This memo covers a search through 13 crystals of space group P4/mmm for a mean nearest-neighbour distance of 2.164 Å, with a tolerance of 0.040 Å. I run PBE calculations in the unnamed plane-wave code on one candidate at a time. The mean atomic mass is already known for every candidate and is listed below.

| candidate | mean atomic mass (u) |
|---|---|
| ZnHgS2 | 83 |
| AlIn | 71 |
| RbKCl2 | 49 |
| Ti2SiPbO6 | 43 |
| Y2In8Co | 105 |
| SrCaGe2O6 | 37 |
| Ca2TaAlO6 | 38 |
| AuPd | 152 |
| BaCaMn2O6 | 38 |
| CoIrSi4 | 61 |
| BaCaZr2O6 | 46 |
| RbGeIBr2 | 89 |
| SrZrFe2O6 | 39 |

I picked the candidate using earlier results for crystals of space group P4/mmm, where the mean nearest-neighbour distance is mostly larger when the mean atomic mass is higher.

Starting with BaCaMn2O6, I obtain a mean nearest-neighbour distance of 2.079 Å.

The value lies below the target, which points to a higher mean atomic mass. The next candidate is BaCaZr2O6, with 46 u, and it yields 2.249 Å.

A linear estimate from the last two results points to a mean atomic mass near 42 u. The closest remaining crystal is Ti2SiPbO6, at 43 u, which gives 2.102 Å.

I am closing this search without a match after three runs. To reach 2.164 Å, the results and the search rule put the required mean atomic mass between 43 u and 46 u, and I have no untried candidate in that interval. The nearest result came from Ti2SiPbO6, with 2.102 Å.